Task: find which of 9 crystals of space group C2/c has a band gap of 2.60 eV, within 0.20 eV. The band gap is calculated for one candidate at a time, with r2SCAN in the unnamed code.

The mean atomic mass of each candidate is already known:

```
candidate,mean atomic mass (u)
CF4,17.60
P3N5,20.37
BaC2,53.78
SiO2,20.03
HfI4,137.22
Nb2O5,37.97
V2O5,25.98
SrC2,37.21
CaFeSi2O6,24.81
```

In earlier results for crystals of space group C2/c, mean atomic mass and band gap mostly move in opposite directions. A higher mean atomic mass points to a smaller band gap. The next candidate is picked on that basis.

1. Run 1 is CF4. The band gap comes out at 10.44 eV.
2. Too high. Next is a crystal with a higher mean atomic mass: HfI4, at 137.22 u. It gives 2.55 eV.

This is the crystal that was looked for. The search ends after two runs.